## Finding the strain along [001] under uniaxial stress that gives AlAs (zinc blende) a chosen volume per atom

The volume per atom of AlAs (zinc blende) should come to 23.990 Å³, within 0.020 Å³. The question is which strain along [001] under uniaxial stress achieves this. Runs with PBE in GPAW 26.7.0 are used to find out. The search is limited to 0, +1.5, +3 and +4.5 %. Runs cannot be made at any other setting.

The search starts at 0 %. The result is 23.590 Å³.

So far the result is too low. Since stretching a crystal usually gives it more volume, the search moves to +1.5 %. That run gives 23.719 Å³.

The last two runs define a straight line. It meets the target near +4.7 %. The run is made at +4.5 %, the nearest setting, and gives 23.996 Å³.

The result meets the target of 23.990 Å³ within the tolerance. The search stops after three runs.